In this exercise, the pressure is varied until the lattice parameter a of SrSc2PbO6 (P4/mmm) lies within 0.004 Å of 4.021 Å. The lattice parameter a is calculated with PBEsol in Quantum ESPRESSO 7.5. Keep in mind that calculations are possible at 0, 3, 6 and 9 GPa only.

A first calculation at 0 GPa yields 4.078 Å. So far the result is too high, and it is known that pressure usually shortens the lattice parameters. The search therefore continues with 3 GPa and obtains 4.048 Å. Next, a linear estimate from the last two runs gives about 5.7 GPa, so the run is made at 6 GPa. It gives 4.020 Å. Since this is within the tolerance, no further runs are needed. In total the search took three runs.